**What strain along the line at right angles to a shortest lattice vector under uniaxial stress gives ZrSnSe3S (single layer) the mean nearest-neighbour distance we want?**

At which strain along the line at right angles to a shortest lattice vector under uniaxial stress does the mean nearest-neighbour distance of ZrSnSe3S (single layer) reach 2.6150 Å, give or take 0.0020 Å? Calculations with r2SCAN in GPAW can answer that. Only -1, 0, +1 and +2 % are available as settings for the runs.

To begin with, a run at 0 % gives 2.6057 Å. It is too low so far, but one run alone cannot tell us which way to move. A second run at +2 % gives 2.5740 Å.

On a straight line through the last two points, the target sits at about -0.6 %. The closest setting available is -1 %, with a result of 2.6145 Å. That is close enough, and the search ends.